Finding the pressure that gives NbP (I4_1md) a desired lattice parameter a

At which pressure does the lattice parameter a of NbP (I4_1md) come to 3.2930 Å, within 0.0010 Å? We settle this by calculations with PBEsol in VASP. Calculations are available only at the following settings: 0, 2, 4 and 6 GPa.

We begin at 0 GPa and obtain 3.3189 Å. The value so far is too high. Since pressure usually shortens the lattice parameters, the next setting to try is 4 GPa, which gives 3.3011 Å. A linear estimate from the last two points puts the target near 5.8 GPa, so we run at 6 GPa, the closest setting, and obtain 3.2929 Å. This is within the tolerance, so the search ends here after three runs.